At which biaxial strain in the (001) plane does the strain normal to the plane of NiPdSi2 (P2_1/m) come to 1.379 %? The tolerance is 0.100 %. Runs are done with PET-OMat-S in UPET. The choice is limited to -1.5, -0.75, +0.75 and +1.5 %. Runs at other settings are not possible.

The first run is at +1.5 %. It gives -1.017 %. A crystal that is stretched in a plane usually gets thinner across it. The value so far is too low. So +0.75 % is tried next. It gives -0.470 %. The last two points on a straight line give about -1.79 % for the target. The run goes to -1.5 %, the nearest option, and gives 1.365 %. This is within the tolerance. The search ends here.